At which strain along [001] under uniaxial stress does the volume per atom of Ti2GeSnO8 (Pmmm) reach 10.62 Å³, within 0.01 Å³? Calculations with rigid-ion Morse in LAMMPS answer this. Each candidate setting must come from this list: -0.8, 0, +0.8 and +1.6 %.

Starting at 0 %, we get 10.56 Å³. The current value is too low. It is known that stretching a crystal usually gives it more volume, so the search shifts to +0.8 % and finds 10.62 Å³. That is within the tolerance, so the search stops here.